**Tuning the lattice parameter b of Nb4CN (P2_1/m) by share of Nb replaced by Ta**

This brief looks for the share of Nb replaced by Ta at which Nb4CN (P2_1/m) has a lattice parameter b of 3.141 Å, to within 0.002 Å. The calculations use PET-OMat-S and are run with UPET. For reference, the available settings are 0, 12.5, 62.5, 87.5 and 100 %, and no others.

We begin at 62.5 %, which gives 3.118 Å. With the value too low and only one point so far, we add a run at 0 %, which gives 3.148 Å. The last two points define a straight line that meets the target at about 15 %. At 12.5 %, the closest available setting, the value is 3.140 Å. The value is now close enough to 3.141 Å, and the search ends after three runs.

All runs described so far appear in the following table, in the order they were carried out.

| share replaced (%) | b (Å) |
|---|---|
| 62.5 | 3.118 |
| 0 | 3.148 |
| 12.5 | 3.140 |